Identification of a crystal with the required longitudinal speed of sound among crystals of four elements

Among 11 crystals of four elements, one with a longitudinal speed of sound of 5.4 km/s within 0.1 km/s is searched for. Each candidate is calculated in turn with PET-OMat-S using UPET. The table below lists the mean nearest-neighbour distance of every candidate, as obtained in earlier calculations.

\begin{tabular}{lrr}
\hline
candidate & structure & mean nearest-neighbour distance (Å) \\
\hline
TaFePb2O6 & P4/mmm & 2.14 \\
CaCoNiSn2 & I-4m2 & 2.69 \\
Al3InAg4Se8 & C2 & 2.50 \\
ZnSnSeS & P4/mmm & 2.78 \\
V2NiSnO8 & C2/m & 1.79 \\
TaAlW5Mo & R3m & 2.72 \\
Zr2Nb2MoC5 & R-3m & 2.26 \\
Zn3CdHgTe5 & Cm & 2.72 \\
LiAlCo4Se8 & F-43m & 2.40 \\
CsLu2AsC & P4mm & 2.68 \\
HfWN2O2 & Pc & 2.02 \\
\hline
\end{tabular}

Earlier results for crystals of four elements show that those with a larger mean nearest-neighbour distance mostly have a lower longitudinal speed of sound. This is used to guide the choice of candidates. V2NiSnO8 is calculated first, giving 5.7 km/s. The result is too high. TaFePb2O6, whose mean nearest-neighbour distance is larger at 2.14 Å, follows and gives 5.3 km/s. This crystal is therefore the one that was sought, and the search ends.